Calculations with MACE-MPA-0 in MACE are used to find the biaxial strain in the (0001) plane that brings the volume per atom of GaBO3 (R-3c) to 9.205 Å³, within 0.020 Å³. Calculations are available only at the following settings: 0, +1, +2 and +3 %.

At 0 %, the first run yields 8.967 Å³. The result is too low, and because stretching a crystal usually gives it more volume, the next setting is +2 %. It yields 9.214 Å³. With this value inside the tolerance, the search is complete after two runs. An interpolation between the runs gives about +1.93 % for exactly 9.205 Å³.